For Sc4Ti3O12 (R-3), the share of Ti replaced by Zr giving a volume per atom of 10.929 Å³ within 0.060 Å³ is sought by calculation (rigid-ion Morse, LAMMPS 22 Jul 2025). The calculations can be done at 0, 33.3, 66.7 and 100 % and at no other settings.

Starting at 33.3 %, the result is 11.407 Å³. Too high. One run does not show which way to go, so a second run at 66.7 %: 11.682 Å³. Direction reversed: run at 0 %, giving 10.954 Å³. The target was 10.929 Å³, and this result is within tolerance. Done.